Among 9 sheets that contain selenium, we look for a minimum direct gap of 0.619 eV. A deviation of up to 0.060 eV is accepted. Candidates are calculated one by one with PBE+D3, using VASP 6.6.1.

Each candidate's mean nearest-neighbour distance has been calculated before. The values are listed below.

| candidate | form | mean nearest-neighbour distance (Å) |
|---|---|---|
| In2SeS | single layer | 2.6050 |
| Ga2SeS | single layer | 2.4167 |
| Al2SeS | single layer | 2.3912 |
| Sb2Se3 | 2 layers | 2.6754 |
| GaInSe2 | parallel, Se over Se | 2.5763 |
| SnSeS | single layer | 2.6485 |
| Bi2Te2Se | 3 layers | 3.0682 |
| Bi2Se3 | turned 180°, Se over Bi | 2.9112 |
| As2Se3 | single layer | 2.6688 |

We use a trend from earlier results. In sheets that contain selenium, the minimum direct gap is mostly smaller when the mean nearest-neighbour distance is larger.

The first candidate is In2SeS. Its minimum direct gap comes out at 1.713 eV. Too high. We move to a larger mean nearest-neighbour distance and pick Bi2Se3, whose mean nearest-neighbour distance is 2.9112 Å. This gives 0.598 eV. So the search ends with this crystal, close enough to 0.619 eV.